Finding the biaxial strain in the (0001) plane that gives Si2Ge5C (P3m1) the wanted mean nearest-neighbour distance

Goal: find the biaxial strain in the (0001) plane at which the mean nearest-neighbour distance of Si2Ge5C (P3m1) reaches 2.195 Å, within 0.001 Å. Calculations with LDA in CP2K answer this. Calculations are available at -1, -0.5, 0, +0.5 and +1 % and at no other settings.

At 0 % the result is 2.200 Å. Current result too high, and stretching a crystal usually moves its atoms apart, so the search moves to -1 %. Result: 2.190 Å. By a straight line through the last two points, the target lies at about -0.50 %. The run at -0.5 %, the closest setting available, gives 2.195 Å. The search ends with this run, as the result lies within the tolerance.